## Screening crystals of four elements by band gap

Target: a band gap of 2.1 eV, within 0.1 eV. The candidates are 14 crystals of four elements. Their band gap is calculated one by one with PBE in GPAW 26.7.0. The structures used here come from an earlier relaxation with LDA.

The table below gives the known mean atomic mass of each candidate.

| candidate | structure | mean atomic mass (u) |
|---|---|---|
| ZrHf2TiS8 | P-42m | 62.7 |
| ScAl2BN4 | P3m1 | 20.7 |
| Na4Ta3NbO12 | Im-3m | 46.0 |
| BaCaPt3O8 | R3m | 68.5 |
| Li2TaNbO6 | C2/c | 38.4 |
| HfGe3Sn4N8 | Pm | 61.5 |
| ZrHf2TiSe8 | P-42m | 94.0 |
| Ni2PdIrGe4 | Pm | 88.3 |
| AlInSbP | Pm | 73.6 |
| CoNiPd2Ge4 | Pm | 77.6 |
| WSiGe2O8 | C2/m | 40.4 |
| In2Cd3GeO8 | Cm | 54.8 |
| Cs2TaNbO6 | P4/mmm | 63.6 |
| SiGeSnPb | Pmm2 | 106.7 |

The candidates are crystals of four elements. For such crystals of four elements, earlier results link a higher mean atomic mass with a smaller band gap in most cases. The choice relies on this link.

1. A first calculation for In2Cd3GeO8 gives 0.4 eV.
2. Too low. The next pick is Li2TaNbO6, whose mean atomic mass is lower, at 38.4 u. The result is 3.7 eV.
3. A linear estimate from the last two results points to a mean atomic mass near 46.4 u. The closest candidate left is Na4Ta3NbO12, with 46.0 u. Its result is 2.2 eV.

That is the crystal looked for. No further candidates are needed.